Using PBEsol in VASP 6.6.1, we searched among 10 crystals that contain aluminium for one whose formation energy is -1.38 eV/atom, allowing a deviation of 0.09 eV/atom, and calculated the candidates one by one. The table below lists the mean nearest-neighbour distance of the candidates, taken from calculations carried out earlier.

| candidate | mean nearest-neighbour distance (Å) |
|---|---|
| AlIn3As4 (P-43m) | 2.54 |
| YAlGaBiO6 (R3) | 2.00 |
| YAl5N6 (P-3m1) | 2.08 |
| Hf3Nb3Al6C10 (P-3m1) | 2.10 |
| Zr2AlB6 (R-3m) | 2.00 |
| Y3Sc2AlN6 (P3m1) | 2.29 |
| AlMo (Cmmm) | 2.68 |
| ScAl3O6 (R32) | 1.91 |
| Hf4AlGa3 (Pmmm) | 2.90 |
| ScAlP2 (P4/mmm) | 2.57 |

The selection was guided by the trend seen earlier for crystals that contain aluminium, in which a larger mean nearest-neighbour distance mostly comes with a higher formation energy.

Our starting point was AlIn3As4, for which the calculation gave -0.25 eV/atom. That was higher than wanted, so the search continued with Hf3Nb3Al6C10, which has a smaller mean nearest-neighbour distance at 2.10 Å. Its result was -0.48 eV/atom. This is too high, so we turned next to a crystal with a smaller mean nearest-neighbour distance, namely ScAl3O6, whose mean nearest-neighbour distance is 1.91 Å. It gave -3.19 eV/atom. The result was too low. We therefore chose a candidate with a larger mean nearest-neighbour distance, YAl5N6 with 2.08 Å, and obtained -1.32 eV/atom. The search therefore stopped with this crystal as the one being looked for.